We look among 11 crystals of space group P4/mmm that contain fluorine for one whose density is 4.76 g/cm³, to within 0.20 g/cm³. Each candidate is calculated separately with PBE in the unnamed plane-wave code.

The mean atomic mass is known for all candidates. Here it is:

| candidate | mean atomic mass (u) |
|---|---|
| KMgF3 | 24.1 |
| Lu4SiF | 124.5 |
| CdAgF4 | 49.4 |
| ZnBrF5 | 34.3 |
| BeCoF4 | 24.0 |
| BeCdF4 | 32.9 |
| GdIrF | 122.8 |
| Zn2BF | 40.1 |
| Zn3F | 53.8 |
| LaY4F | 85.6 |
| HF | 10.0 |

Earlier results for crystals of space group P4/mmm that contain fluorine show that those with a higher mean atomic mass mostly have a higher density. That guides the choice here.

We start with Zn3F, which gives 5.66 g/cm³.

The result is above the target, so we move to a lower mean atomic mass. Zn2BF has 40.1 u and gives 6.02 g/cm³.

Zn2BF moves us away from the target instead of toward it. The mean atomic mass alone does not settle it. We go on searching. Since that is too high, we pick a crystal with a lower mean atomic mass, namely BeCoF4 at 24.0 u. It gives 4.27 g/cm³.

Too low, so we go to a higher mean atomic mass: BeCdF4 (32.9 u), which gives 3.95 g/cm³.

BeCdF4 went the wrong way, against the rule of thumb. The mean atomic mass does not decide everything. We continue. Since that is too low, we pick a crystal with a higher mean atomic mass, namely ZnBrF5 at 34.3 u. It gives 4.89 g/cm³.

This is the crystal that was sought, with a value matching 4.76 g/cm³.